## Selecting from crystals of three elements by mean nearest-neighbour distance

We seek, among 9 crystals of three elements, one with a mean nearest-neighbour distance of 2.57 Å (tolerance 0.03 Å). Candidates are calculated one by one with rev-vdW-DF2 in VASP. For every candidate the mean atomic mass is known in advance:

```
candidate	structure	mean atomic mass (u)
Zn3GeO4	R3m	41.60
In4GeTe7	P-3m1	118.76
Pb2SeS	Pmn2_1	131.36
Ga2SeS	R3m	62.62
SiSeS	Pccm	46.37
AgBiS2	P3m1	95.24
GeSnSe4	P-3m1	84.54
RuPI	P-6m2	86.31
Ge4Se3S	Cm	69.94
```

For crystals of three elements, earlier results show the mean nearest-neighbour distance is mostly larger where the mean atomic mass is higher. That points the way. Starting with Zn3GeO4, the calculated mean nearest-neighbour distance is 1.99 Å. Below target, so the next candidate has a higher mean atomic mass. This is RuPI, at 86.31 u, giving 2.56 Å. The result agrees with the target of 2.57 Å within the tolerance, so this is the crystal sought.